We search 9 crystals that contain copper for a mean nearest-neighbour distance of 2.6331 Å within 0.0100 Å, running PBE in VASP for one candidate after another.

Known values of the mean atomic mass for the candidates:

| candidate | structure | mean atomic mass (u) |
|---|---|---|
| CrCuAsBr | R3m | 68 |
| Cu2NF | P-4m2 | 40 |
| Al8NiCu3 | C2 | 39 |
| AlCoCu2 | P-3m1 | 53 |
| Cu2BrF | Pmmn | 56 |
| MnCu3Sb2 | P4mm | 82 |
| In4NiCu | I422 | 97 |
| AlInCo2Cu2 | P-6m2 | 64 |
| Fe5CuPt2 | Cmmm | 92 |

Earlier results for crystals that contain copper show that those with a higher mean atomic mass mostly have a larger mean nearest-neighbour distance. This guides the choice of the next candidate.

Starting with CrCuAsBr, we obtain a mean nearest-neighbour distance of 2.4136 Å. That is too low, so a crystal with a higher mean atomic mass comes next: Fe5CuPt2, with a mean atomic mass of 92 u. It gives 2.6033 Å. The last two results, on a straight line, reach the target at a mean atomic mass of about 96 u. We take In4NiCu (97 u), the nearest remaining, and get 2.7721 Å. Status: no hit. The results collected so far and the search rule narrow the mean atomic mass of the wanted crystal to between 92 u and 97 u. None of the candidates not yet run lies inside this window. The closest value was 2.6033 Å, for Fe5CuPt2.